## Searching crystals that contain selenium for a wanted effective hole mass

To find which of 8 crystals that contain selenium has an effective hole mass of 0.243 mₑ within 0.010 mₑ, we run LDA calculations in VASP, one candidate at a time. Earlier calculations give the minimum direct gap of each candidate, as listed below.

```
candidate   structure  minimum direct gap (eV)
W4Se5S3            Pm                    1.173
Ga4Se3S            Pm                    0.945
Mg3Te2Se         P3m1                    1.796
SrTiSeO2         Pmm2                    1.038
Cd8Se7S            Pm                    0.511
Mg5Te3Se2        R-3m                    1.298
Cd2TeSe         P-4m2                    0.356
ZnGa2Se2S2       Cmm2                    1.339
```

Looking at earlier results for crystals that contain selenium, a larger minimum direct gap usually comes with a larger effective hole mass. The search makes use of this.

Our first calculation, for W4Se5S3, yields 0.777 mₑ. Since the result is above the target, the next candidate should have a smaller minimum direct gap. We pick Cd2TeSe (0.356 eV), which gives 0.106 mₑ. A linear estimate from the last two results points to a minimum direct gap near 0.523 eV. The nearest remaining candidate is Cd8Se7S, at 0.511 eV, which yields 0.165 mₑ. With the result below the target, we try Ga4Se3S, whose minimum direct gap of 0.945 eV is larger. Its result is 0.238 mₑ. This crystal fits the target of 0.243 mₑ, which ends the search.